Matching a set band gap within a group of crystals that contain sulfur

Goal: a band gap of 1.45 eV ± 0.06 eV among 10 crystals that contain sulfur. Candidates are calculated one by one (HSE06@PBE, GPAW). The geometries come from an earlier relaxation with r2SCAN+D3(BJ).

Each candidate's mean atomic mass is known beforehand and given below.

```
candidate    structure  mean atomic mass (u)
ZrSeS2              Pm                    59
As2S3           P2_1/c                    49
WMo3Se2S6         Pmm2                    68
SiSeS             Pccm                    46
W2SeS3            Pmm2                    90
Ga2SeS            P3m1                    63
In4SeS3           P3m1                    79
W2Se3S            C2/m                   106
Al8Te2Se3S3         Cm                    50
GaS           P6_3/mmc                    51
```

For crystals that contain sulfur, earlier results link a higher mean atomic mass mostly to a smaller band gap. The next candidate is picked accordingly. The first candidate is Al8Te2Se3S3, with a band gap of 1.82 eV. The result is too high. Ga2SeS, with the higher mean atomic mass of 63 u, follows and gives 2.02 eV. The rule of thumb fails for Ga2SeS: its result is further from the target. Mean atomic mass does not settle it, so the search continues. To come down, the search turns to a higher mean atomic mass: In4SeS3 (mean atomic mass 79 u) yields 1.42 eV. So this crystal is the one sought.